Calculations with PBE in FLEUR are used to find which of 10 crystals that contain nitrogen has a band gap of 4.393 eV. Candidates are taken one by one, and a deviation of up to 0.080 eV is accepted. For each candidate, the mean atomic mass is already available:

```
candidate	structure	mean atomic mass (u)
Al2GaN3	P-3m1	28
TiNbN2	P-6m2	42
Sc4GaN5	I4/mmm	32
HfNbN2	C2/m	75
Al2GaB3P3N3	P31m	24
GaN	wurtzite	42
ZrNb2V3N6	P3m1	43
Ta2N	P-31m	125
AlN	rock salt	20
Zr2N2O	P2_1/m	45
```

The search relies on a trend seen in earlier results for crystals that contain nitrogen. Those with a higher mean atomic mass mostly have a smaller band gap.

The first candidate is Sc4GaN5. Its band gap comes out as 0.191 eV. The result is below the target. A crystal with a lower mean atomic mass is next, AlN at 20 u, and it gives 4.440 eV. This is the crystal the search was aiming for.